**Defect formation energy among point defects in crystals that contain tantalum**

The question here is which of 10 point defects in crystals that contain tantalum reaches a defect formation energy of 1.683 eV, give or take 0.200 eV. We calculated the defect formation energy one candidate at a time, using LDA in the unnamed code.

From earlier calculations we already know the outward shift of the neighbours for every candidate. These values are shown here:

```
candidate   crystal structure                                                      defect  mean outward shift of neighbours (Å)
HfTa2C3                  Immm                                Hf vacancy, cell of 29 atoms                                 0.033
Ta2W2CN3                 Cmm2          N vacancy (next to 4 Ta and 2 W), cell of 31 atoms                                -0.001
Hf3TaNb2N6               P3m1                  Hf vacancy (site 3 of 3), cell of 47 atoms                                 0.056
TaNbN2                   Imm2                                Ta vacancy, cell of 31 atoms                                 0.119
TaRe                     Cmmm                         Re-on-Ta antisite, cell of 32 atoms                                -0.021
TiTaAl2                  C2/m  Al vacancy (next to 4 Al, 5 Ta and 3 Ti), cell of 35 atoms                                -0.020
Ta2NbN3                   R32                                 N vacancy, cell of 23 atoms                                 0.011
TaNbTe2S2               P-6m2                                Te vacancy, cell of 23 atoms                                -0.192
BaTaNb2O6                Amm2         O vacancy (next to 2 Nb and 2 Ta), cell of 29 atoms                                 0.021
TaNbRu6                  C2/m  Ru vacancy (next to 1 Nb, 8 Ru and 3 Ta), cell of 31 atoms                                -0.018
```

Previous results for point defects in crystals that contain tantalum suggest that the outward shift of the neighbours and the defect formation energy tend to rise together: a larger outward shift of the neighbours mostly means a higher defect formation energy. We let this guide our choice.

First we calculated the Ta vacancy in TaNbN2: 3.946 eV. Since this is too high, the next candidate should have a smaller outward shift of the neighbours. We chose the O vacancy in BaTaNb2O6 (0.021 Å) and got 5.507 eV. For the O vacancy in BaTaNb2O6, the result moved away from the target, against the rule of thumb, so the outward shift of the neighbours is not all that counts. We carried on with the search. With the result too high, the Te vacancy in TaNbTe2S2 is selected for its smaller outward shift of the neighbours (-0.192 Å). Its calculated value is 1.545 eV. This crystal fits the target of 1.683 eV, and the search ends after three runs.